# Finding the biaxial strain in the (001) plane that gives Nb3WO8 (C2/m) the wanted volume per atom

For Nb3WO8 (C2/m), which biaxial strain in the (001) plane gives a volume per atom of 11.24 Å³ within 0.01 Å³? Calculations with PBEsol in the unnamed plane-wave code answer this. Runs are possible at -2.25, -1.5, -0.75 and 0 % only.

Run 1 at 0 % gives 11.47 Å³. It is known that stretching a crystal usually gives it more volume. The value is too high, so −0.75 % is the next setting. It gives 11.41 Å³. A straight line through the last two runs reaches the target at about −2.87 %. The nearest available setting is −2.25 %. It gives 11.25 Å³. The target was 11.24 Å³. This result is within the tolerance, so the search stops.